This search looks for the biaxial strain in the (0001) plane that brings the strain normal to the plane of W2Mo2Se5S3 (P3m1) to -0.4 %. A deviation of up to 0.1 % is accepted. All runs use PET-OMAD-S+D3(BJ) in UPET 0.3.1. Only the settings -1.6, -0.8, +0.8 and +1.6 % were available for the runs.

We begin at +1.6 %. The result is -0.8 %. The value obtained so far is too low. Since a crystal that is stretched in a plane usually gets thinner across it, the search moves to +0.8 %. This run gives -0.4 %. This value meets the target of -0.4 % within the tolerance. The search is complete.